This section determines the share of In replaced by Ga at which the volume per atom of KIn3 (Fm-3m) reaches 23.5 Å³, within 0.3 Å³. The answer is obtained from PBEsol calculations in GPAW. The available runs are restricted to the settings 0, 33.3, 66.7 and 100 %.

The first run, at 0 %, gives 27.2 Å³. Because the initial run was made at the extreme setting and its value was too high, the search could continue in one direction only. At 66.7 % the value is 23.3 Å³. This lies within the tolerance, and the search is complete after two runs. An interpolation between the runs gives about 63.3 % for exactly 23.5 Å³.